The aim is to find the biaxial strain in the (10-10) plane at which the maximum zone-centre phonon frequency without LO shift of AlGaSbP (R3m) reaches 391.56 cm⁻¹, within 2.00 cm⁻¹. This is determined from PBEsol calculations in the unnamed code. No runs can be made at settings other than -3, -1.5, 0, +1.5 and +3 %.

At 0 %, the first calculation gives 377.90 cm⁻¹. Too low so far. To find out which way to go, a second run is made at +3 %, with the result 369.10 cm⁻¹. From a straight line through the two latest points, the target lies at about -4.7 %. At -3 %, the nearest setting, the result is 400.31 cm⁻¹. Fitting a straight line to the last two results puts the target near -1.3 %. The run is made at -1.5 %, the nearest available setting, giving 390.80 cm⁻¹. This run is within the tolerance. No further settings are tried.